**Tuning the lattice parameter b of InSb3Te3Se3 (single layer) by share of Te replaced by S**

To find the share of Te replaced by S at which InSb3Te3Se3 (single layer) had a lattice parameter b of 6.94 Å, within 0.02 Å, a series of PET-OMAD-S calculations was run in UPET 0.3.1. Only the settings 0, 16.7, 66.7, 83.3 and 100 % were available for the runs.

The first value obtained, at 16.7 %, was 7.07 Å. Too high a value had been obtained, and with only one run the direction was unclear. At 0 %, the second run gave 7.13 Å. A linear estimate from the last two runs put the target at about 53 %, so the next run was made at the nearest available setting, 66.7 %. It gave 6.93 Å. This was within the tolerance, and the search ended there.